For 14 crystals that contain niobium, the elastic constant C12 is calculated with MACE-MPA-0 in MACE 0.3.16, candidate by candidate, until one reaches 176.5 GPa within 6.0 GPa. The table below collects the volume per atom of all candidates, as obtained in earlier calculations.

```
candidate   structure  volume per atom (Å³)
ZrNbN            P3m1                  14.8
Ti2NbN3        I4/mmm                  10.0
TaNb2AlCo8        R3m                  12.5
Ta3Nb5N8         P3m1                  10.9
TaNb6          I4/mmm                  18.3
HfTaNbRu3        P4mm                  16.4
TaNb4CN4         P3m1                  11.1
Ti5NbN6         P-3m1                   9.7
HfTaNbN3         I4mm                  11.3
NbAlMo           P3m1                  16.3
Ti4Nb2CN5       P-3m1                  10.0
Ti2TaNbRu4     P4/mmm                  15.2
ZrHfNb2N4        P3m1                  11.3
NbCrSiC        P4/mmm                  12.5
```

Among crystals that contain niobium, a larger volume per atom mostly goes with a lower elastic constant C12, according to earlier results. This guides the choice of candidates.

1. First calculated is TaNb6. Its elastic constant C12 comes out as 128.1 GPa.
2. The result is too low, so the next candidate has a smaller volume per atom: NbAlMo, with 16.3 Å³. It gives 154.3 GPa.
3. Drawing a straight line through the last two results places the target near a volume per atom of 14.6 Å³. Next is ZrNbN (14.8 Å³), which gives 100.6 GPa.
4. Against expectation, ZrNbN moves the result away from the target. Since volume per atom does not account for everything, the search proceeds. With the value too low, HfTaNbN3 follows, with a smaller volume per atom of 11.3 Å³. It yields 323.4 GPa.
5. The result lies above the target. Next is TaNb2AlCo8, whose volume per atom of 12.5 Å³ is larger, and the calculation gives 177.0 GPa.

This crystal is the one that was looked for, and the search ends after five runs.